We look for a longitudinal speed of sound of 4.87 km/s, within 0.07 km/s, among 13 crystals that contain manganese. Each candidate gets its own SevenNet-0 calculation in SevenNet. Earlier calculations give the mean nearest-neighbour distance for each candidate. The values are listed below.

\begin{tabular}{lrr}
\hline
candidate & structure & mean nearest-neighbour distance (Å) \\
\hline
Nb2MnCoSb2 & R3m & 2.57 \\
MnFeCoPt & Pmmm & 2.58 \\
MnPb3Te2Se2 & Pm & 2.85 \\
Mn3TeS2 & P3m1 & 2.49 \\
MnFeCoNi5 & Pmmm & 2.46 \\
NaMn2HO5 & Cm & 1.76 \\
Mn4Co8Pb3Sb & Pm-3m & 2.61 \\
Mn2Al2SiGe & P4mm & 2.45 \\
Mn2PdPt & Pmmm & 2.71 \\
MnZn & CsCl type & 2.61 \\
MnFe2CoB2 & Cm & 2.09 \\
HfTi3Mn4 & Fmmm & 2.59 \\
Sr2MnO3 & Immm & 2.21 \\
\hline
\end{tabular}

Among crystals that contain manganese, those with a larger mean nearest-neighbour distance mostly have a lower longitudinal speed of sound. We use this trend to choose the next candidate.

The search begins with MnFeCoNi5. The result is 5.16 km/s.

Too high. Next comes Nb2MnCoSb2, whose mean nearest-neighbour distance is larger at 2.57 Å. Its result is 4.83 km/s.

This crystal meets the target. No further candidates are needed.